Identification of a crystal with a specified Young's modulus among crystals that contain carbon

Which of 11 crystals that contain carbon has a Young's modulus of 418.55 GPa, within 10.00 GPa? Candidates were calculated one at a time using PET-MAD-S 1.6 in UPET 0.3.1. The table below records the formation energy of each candidate, as obtained in earlier calculations.

```
candidate,structure,formation energy (eV/atom)
Nb3Mo3C2N4,P-3m1,-0.5024
Nb2W2CN3,P3m1,-0.6776
Zr2RuC,P6_3/mmc,-0.6036
Hf2TiC3,Cmmm,-1.0639
Ti2Si3C5,R3m,-0.2512
Li3AgB4C4,P2/m,-0.2635
MgSnCS,R3m,0.2597
YRe2GeC,Cmcm,-0.3820
Hf3TaSiC,Aem2,-0.4637
TaNbC2,Imma,-0.7195
GeSn3C2,Cmc2_1,0.6543
```

Among crystals that contain carbon, earlier data showed formation energy and Young's modulus mostly moving in opposite directions: a higher formation energy usually meant a lower Young's modulus. Candidates were picked accordingly.

The initial candidate, GeSn3C2, yielded a Young's modulus of 132.42 GPa.

The value was below the target. YRe2GeC followed, with a lower formation energy of −0.3820 eV/atom, and yielded 182.57 GPa.

Since the value fell short of the target, Hf2TiC3 was chosen for its lower formation energy of −1.0639 eV/atom. The result was 420.42 GPa.

This crystal matched the requirement, and the search ended after three runs.